At which biaxial strain in the (001) plane does the volume per atom of MgZnO2 (Cm) come to 12.317 Å³, within 0.030 Å³? PET-OMat-S+D3(BJ) calculations in UPET were used to find out. The available runs covered -3, -1.5, 0, +1.5 and +3 %, and nothing in between or beyond.

Run one was done at 0 % and gave 12.010 Å³. The last result was too low. The next setting, +1.5 %, was chosen on the side indicated by the fact that stretching a crystal usually gives it more volume. It gave 12.178 Å³.

A linear estimate from the last two results put the target at about +2.7 %. The run was made at +3 %, the closest setting, and gave 12.325 Å³. The result met the target of 12.317 Å³ within the tolerance, so no further runs were made.